**Searching among crystals that contain sulfur for a given elastic constant C12**

The question is which of 14 crystals that contain sulfur has an elastic constant C12 of 22.68 GPa to within 1.00 GPa. The elastic constant C12 is obtained candidate by candidate from PET-MAD-S 1.6+D3(BJ) calculations in UPET 0.3.1. We begin from the volumes per atom obtained in earlier calculations, shown for each candidate in the table that follows.

| candidate | structure | volume per atom (Å³) |
|---|---|---|
| In4TeSe2S | R3m | 29.87 |
| Cd2SeS | P-4m2 | 26.61 |
| Ga4Se3S | P-6m2 | 23.56 |
| MoS2 | R3m | 17.82 |
| ZnAlBS4 | I-4 | 18.43 |
| Mg3Se2S | P3m1 | 24.69 |
| ZnS | R3m | 19.30 |
| Sn2Se3S | P3m1 | 25.24 |
| Mg2SeS | P-4m2 | 24.09 |
| Sn4Se3S5 | P3m1 | 24.09 |
| SnSeS | P3m1 | 24.39 |
| Al4TeSe2S | R3m | 25.44 |
| HfSnSe3S | P3m1 | 25.01 |
| ZrSn4Se2S8 | P3m1 | 23.47 |

To decide which candidate to try, we rely on earlier results for crystals that contain sulfur, in which those with a larger volume per atom mostly have a lower elastic constant C12.

The first candidate is Mg2SeS, whose elastic constant C12 comes out at 28.54 GPa. That is too high, so the next candidate should have a larger volume per atom: Al4TeSe2S, with 25.44 Å³, which gives 24.20 GPa. The value is too high. A larger volume per atom should help, so we take Cd2SeS, whose volume per atom is 26.61 Å³, and obtain 37.32 GPa. This goes against the rule of thumb, since Cd2SeS lands further from the target. Other things than the volume per atom matter too, and the search carries on. Since the result is above the target, we turn to a crystal with a larger volume per atom, namely In4TeSe2S (29.87 Å³). It gives 22.49 GPa. This crystal satisfies the target of 22.68 GPa, which ends the search.